Goal: a lattice parameter a of 4.2593 Å (within 0.0060 Å) for CdPbTeSe (R3m), reached by changing the pressure. Calculations were done with r2SCAN in VASP 6.6.1. Only the settings 0, 1.5, 3, 4.5 and 6 GPa were available for the runs.

Starting at 0 GPa, we obtained 4.3290 Å. Because pressure usually shortens the lattice parameters and the last result was too high, the next setting followed directly: 1.5 GPa. Its run gave 4.2920 Å.

A straight line through the last two runs reached the target at about 2.8 GPa. The nearest available setting was 3 GPa, which gave 4.2601 Å. That result met the target of 4.2593 Å, and no further runs were made.